# Matching a required minimum direct gap within crystals of three elements

Among 9 crystals of three elements, which one has a minimum direct gap of 2.425 eV to within 0.100 eV? I find out by calculating candidates one by one with PBE+U, in VASP. The structures used here had been relaxed beforehand with PBE, not with the method of the calculations themselves.

Each candidate's mean atomic mass is given below. These values are known before the search starts.

| candidate | structure | mean atomic mass (u) |
|---|---|---|
| Mn2PCl | R-3m | 44.08 |
| YAlO3 | R-3c | 32.78 |
| Si2SnO6 | C2 | 30.10 |
| ZnGeAs2 | Pna2_1 | 71.96 |
| MoPbO4 | Cmmm | 61.19 |
| Ti2N2O | Cmc2_1 | 27.95 |
| TiSn3O8 | Immm | 44.33 |
| ScCoO3 | R-3c | 30.38 |
| ZnSiN2 | P2_1/c | 30.37 |

I choose candidates with the help of earlier results for crystals of three elements: in these, the mean atomic mass and the minimum direct gap mostly move in opposite directions, so a higher mean atomic mass points to a smaller minimum direct gap.

1. Beginning with Si2SnO6, I get 3.422 eV.
2. Since the result lies above the target, I choose a candidate with a higher mean atomic mass. It is Mn2PCl (44.08 u), and the result is 2.436 eV.

This is the crystal I was looking for.